# Finding the biaxial strain in the (0001) plane that gives ZrSe2 (R-3m) a chosen volume per atom

The question is at which biaxial strain in the (0001) plane the volume per atom of ZrSe2 (R-3m) reaches 26.35 Å³. A tolerance of 0.06 Å³ is allowed. Calculations with rev-vdW-DF2 in Quantum ESPRESSO answer it. We can run the calculation at -1.5, -0.75, 0, +0.75 and +1.5 %, and at no other setting.

At 0 %, the first run yields 26.10 Å³. The value so far is too low. We know that stretching a crystal usually gives it more volume. The next setting is therefore +0.75 %. It gives 26.38 Å³. This matches the target of 26.35 Å³ within the tolerance. The search ends after two runs. Interpolated between runs, the exact target of 26.35 Å³ lies near +0.670 %.